For PbTiO3 (P4mm), the pressure is sought at which the minimum direct gap equals 3.8 eV to within 0.1 eV. Each run uses GLLB-SC in GPAW. Structural relaxation was done separately, with PBEsol, before these calculations. The available settings are limited to 0, 5, 10 and 15 GPa.

The search begins at 5 GPa, with a result of 3.2 eV. This is too low, and one run does not show in which direction to go, so a second run is made at 0 GPa. It gives 3.8 eV. The result lies within the tolerance, so the search stops here.